This page records a search among 14 crystals of space group P6/mmm for a density of 4.197 g/cm³ (tolerance 0.600 g/cm³). Each candidate was calculated individually with BLYP as implemented in the unnamed code.

The mean atomic mass is available for all candidates and is tabulated here.

```
candidate	mean atomic mass (u)
Ti	47.87
Pd	106.42
Cu	63.55
Au	196.97
Ta	180.95
Sc	44.96
Sn	118.71
As	74.92
Cs	132.91
Ru	101.07
Re	186.21
Co	58.93
Nb	92.91
Be	9.01
```

Earlier results for crystals of space group P6/mmm show that those with a higher mean atomic mass mostly have a higher density. This tendency guides the choice of the next candidate. The value obtained for Nb, the starting candidate, is 8.017 g/cm³. The next candidate is Ti, selected for its lower mean atomic mass of 47.87 u, since the previous value was too high. Its result is 4.532 g/cm³. This crystal meets the target within the tolerance and is the one sought.